## Which of the crystals with the Heusler structure meets the minimum optical phonon frequency target

The question is which of 10 crystals with the Heusler structure reaches a minimum optical phonon frequency of 163 cm⁻¹, within 3 cm⁻¹. Candidates are calculated one after another using PBEsol in VASP.

Mean nearest-neighbour distance of each candidate, from earlier calculations:

| candidate | mean nearest-neighbour distance (Å) |
|---|---|
| MgZnCu2 | 2.59 |
| HfInAg2 | 2.89 |
| Co2NiSn | 2.53 |
| ZrAlCd2 | 2.94 |
| PtRu2W | 2.66 |
| HfInAu2 | 2.89 |
| ScGaPd2 | 2.73 |
| V2RuW | 2.61 |
| ZrZnCu2 | 2.65 |
| HfInCu2 | 2.73 |

The choice follows earlier results for crystals with the Heusler structure: those with a larger mean nearest-neighbour distance mostly have a lower minimum optical phonon frequency.

Starting with MgZnCu2: 126 cm⁻¹. To raise the result, the next crystal has a smaller mean nearest-neighbour distance: Co2NiSn, at 2.53 Å. Its calculation gives 162 cm⁻¹. Found after two runs: this crystal is within the tolerance of the target value.